We determine the strain along [11-20] under uniaxial stress at which ZnS (P6_3mc) has a uniaxial stress of 1.81 GPa. The tolerance is 0.20 GPa. Calculations use PBEsol as implemented in the unnamed code. Calculations are available only at -2, -1, +1 and +2 %.

Our first run uses -1 % and returns -0.96 GPa. The current result is too low. It is known that more stretching needs more tensile stress. This points to +2 %, which yields 1.83 GPa. This is within the tolerance, so no further run is needed. Between the runs, interpolation gives about +1.98 % for exactly 1.81 GPa.